Finding a target formation energy among crystals of space group Cm that contain arsenic

Out of 8 crystals of space group Cm that contain arsenic, we look for a crystal whose formation energy comes to -0.312 eV/atom, allowing 0.010 eV/atom. Its formation energy is computed candidate by candidate with r2SCAN+D4 in the unnamed plane-wave code. From earlier calculations, we know the volume per atom of each candidate. The values are collected in the table below.

<table>
<tr><th>candidate</th><th>volume per atom (Å³)</th></tr>
<tr><td>Al2InAsP2</td><td>22.67</td></tr>
<tr><td>Al6SbAs3P2</td><td>22.82</td></tr>
<tr><td>AlGaAsP</td><td>21.35</td></tr>
<tr><td>Al4SbAs3</td><td>24.19</td></tr>
<tr><td>GaIn2As2P</td><td>25.27</td></tr>
<tr><td>Ga4SbAs3</td><td>23.90</td></tr>
<tr><td>Al2InBi2As</td><td>30.25</td></tr>
<tr><td>Al5Ga3As4P4</td><td>21.90</td></tr>
</table>

In earlier results for crystals of space group Cm that contain arsenic, a larger volume per atom has mostly been accompanied by a higher formation energy. We use this trend to decide which of the candidates to examine.

Our first calculation is for Al6SbAs3P2, and it returns a formation energy of -0.560 eV/atom. Since the value lies below the target, we turn to a crystal with a larger volume per atom, namely Al2InBi2As with 30.25 Å³, and obtain -0.142 eV/atom. Since the value lies above the target, we turn to a crystal with a smaller volume per atom, namely GaIn2As2P with 25.27 Å³, and obtain -0.391 eV/atom. At this point the search comes to an end without finding the crystal it was after. Both the guiding rule and the earlier results indicate a volume per atom between 25.27 Å³ and 30.25 Å³, but among the candidates not yet tried there is none whose volume per atom lies between these bounds. The closest of the computed values was that of GaIn2As2P, namely -0.391 eV/atom.